The aim was to find the biaxial strain in its plane at which the minimum direct gap of GeSe (single layer) reached 0.943 eV, within 0.010 eV. This was determined by calculations with PBEsol+SOC in GPAW 26.7.0. The geometries used here came from an earlier relaxation with PBEsol. The available settings were limited to 0, +0.75, +1.5 and +3 %, and no runs were made at other values.

A first calculation at 0 % yielded 0.883 eV.
The first run, at an extreme setting, had fallen short of the target. With only one direction open, +0.75 % came next. Its result was 0.946 eV.
This met the tolerance, and the search stopped after two runs.